### Finding the biaxial strain in the (0001) plane that gives WMoSe2S2 (P3m1) a chosen in-plane stress

Using SevenNet-l3i5+D3(BJ) in SevenNet 0.13.0, we look for the biaxial strain in the (0001) plane that brings the in-plane stress of WMoSe2S2 (P3m1) to 2.35 GPa, within 0.60 GPa. Here the calculation accepts only a few settings, namely -2.4, -1.2, +1.2 and +2.4 %.

A first calculation at +2.4 % gives 5.05 GPa. The value so far is too high. Since more stretching needs more tensile stress, we move to +1.2 %, which gives 2.62 GPa. This is within the tolerance, so the search stops here.